Screening crystals that contain rhodium by volume per atom

Calculations with AM05 in SIESTA 5.4.2 are used, one candidate at a time, to find which of 10 crystals that contain rhodium reaches a volume per atom of 14.18 Å³, allowing 0.06 Å³. The candidates are listed below together with their known mean atomic mass.

| candidate | mean atomic mass (u) |
|---|---|
| CuRh (P4/mmm) | 83 |
| Cu2AgRh (P4/mmm) | 84 |
| ZnRh (CsCl type) | 84 |
| Al2CuRh (Heusler) | 55 |
| Li2ScRhO4 (P-3m1) | 28 |
| Al6Ni3PtRh2 (Pmm2) | 62 |
| GaRh5P (P4/mmm) | 88 |
| AlRh2 (I4/mmm) | 78 |
| AgRhRu2 (P3m1) | 103 |
| Al6CoNi3Rh2 (Pmm2) | 50 |

Earlier results for crystals that contain rhodium show that those with a higher mean atomic mass mostly have a larger volume per atom, and this guides the choice of candidates.

Starting with GaRh5P, the calculation gives 13.81 Å³. As the result is too low, the search moves to a higher mean atomic mass and takes AgRhRu2 (103 u), which comes out at 14.20 Å³. This meets the target of 14.18 Å³ within the tolerance, so this crystal is the match, after two runs.